Density of BaTiO3 (cubic perovskite) as a function of strain along [111] under uniaxial stress

The aim here is to find the strain along [111] under uniaxial stress at which BaTiO3 (cubic perovskite) has a density of 5.921 g/cm³, give or take 0.007 g/cm³. Each run uses PBE in VASP 6.6.1. The available settings are limited to -1, 0, +1 and +2 %.

Run one is at 0 % and comes out at 5.902 g/cm³. The current value is too low. It is known that stretching a crystal usually lowers its density, so −1 % is the sensible next setting. It gives 5.938 g/cm³. The search ends without a match. The target of 5.921 g/cm³ falls between the results for the neighbouring settings −1 % and 0 %, and both miss the tolerance. −1 % comes closest with 5.938 g/cm³. Interpolating linearly puts the target at roughly −0.5 %.